# Which of the films that contain magnesium meets a target minimum direct gap

Here we search 14 films that contain magnesium for a minimum direct gap of 1.055 eV, to within 0.100 eV. Each candidate is calculated in turn with PBE, using VASP 6.6.1.

Each candidate's mean nearest-neighbour distance is available from earlier work, summarised here:

\begin{tabular}{lrrr}
\hline
candidate & crystal structure & film & mean nearest-neighbour distance (Å) \\
\hline
MgCd2Se3(10-10) & P6\_3mc & 3.8 Å & 2.567 \\
Mg4PBr5(10-10) & P-62m & 20.4 Å & 2.563 \\
MgS(001) & rock salt & 10.4 Å & 2.564 \\
MgZnCd2Te4(010) & Cm & 11.5 Å & 2.736 \\
SrMgCdP2(0001) & – & 15 Å, Mg at the surface & 2.726 \\
MgGeP2(110) & I-42d & 6.2 Å & 2.351 \\
MgZn4S5(11-20) & R3m & 7.8 Å & 2.307 \\
MgTe2(111) & Pa-3 & 12.3 Å & 2.827 \\
MgCd4Se5(11-20) & R3m & 4.4 Å & 2.579 \\
MgZnS2(001) & – & 10 Å, Zn at the surface & 2.488 \\
MgGeO3(001) & C2/m & 5.9 Å & 1.906 \\
MgF2(001) & rutile & 6.2 Å & 1.913 \\
BaMg2Sb2(10-11) & P-3m1 & 11.2 Å & 2.945 \\
Mg2Sn(111) & antifluorite & 7.9 Å & 2.884 \\
\hline
\end{tabular}

Previous results for films that contain magnesium point to a simple pattern. Where the mean nearest-neighbour distance is larger, the minimum direct gap is mostly smaller, and the search follows that.

1. Candidate one is MgS(001), and it gives 3.212 eV.
2. Above target. Next is BaMg2Sb2(10-11), chosen for its larger mean nearest-neighbour distance (2.945 Å), and it gives 0.822 eV.
3. By a straight line through the two latest points, the target corresponds to a mean nearest-neighbour distance of about 2.908 Å. We pick Mg2Sn(111), at 2.884 Å, and get 1.083 eV.

That is a match, which ends the search after three runs.